We determine, with vdW-DF-cx calculations in VASP, the biaxial strain in the (001) plane that brings the volume per atom of HfGeO4 (Cmmm) to 11.130 Å³ within 0.020 Å³. Calculations are available only at 0, +1, +2 and +3 %.

The search begins at 0 %, with a result of 10.978 Å³. The value so far is too low. Since stretching a crystal usually gives it more volume, the next setting is +2 %, which gives 11.288 Å³. A straight line through the two latest runs meets the target at roughly +1.0 %. The next run is therefore at +1 %, the nearest available setting, giving 11.131 Å³. This meets the target of 11.130 Å³ within the tolerance, and no further runs are needed.